The target was a density of 10.28 g/cm³, within 0.09 g/cm³, for WSe2 (2H-MoS2 type), to be reached by choosing the pressure. The calculations were done with PBE+D3(BJ) in the unnamed code. The calculations could be set up only at the following settings: -2, -1, 0, 0.3, 1.5, 3, 5, 7.5 and 10 GPa.

The first calculation was done at 0 GPa and gave 9.53 g/cm³.

At this point the result was too low. It is known that pressure raises the density, so the search moved to 0.3 GPa. This gave 9.59 g/cm³.

A straight line through the last two runs reached the target at about 3.75 GPa. The nearest available setting was 3 GPa, which gave 10.00 g/cm³.

From the last two runs, a linear estimate placed the target near 4.84 GPa. The closest setting that could be used was 5 GPa, where the value was 10.24 g/cm³.

This met the target within the tolerance. In all, four runs were made.